Goal: a mean nearest-neighbour distance of 2.652 Å (within 0.004 Å) for BaGa2As2 (P2_1/c), reached by changing the pressure. Calculations were done with PBEsol in GPAW 26.7.0. Only the settings 0, 1.5, 3 and 4.5 GPa were available for the runs.

We started at 0 GPa, which gave 2.663 Å.

Because pressure usually brings the atoms closer together and the last result was too high, the next setting followed directly: 1.5 GPa. Its run gave 2.644 Å.

The search ended without a match. The target of 2.652 Å lay between the results for 0 GPa and 1.5 GPa, which are adjacent settings, yet both missed the tolerance. 1.5 GPa came closest at 2.644 Å. Linear interpolation put the target at about 0.9 GPa.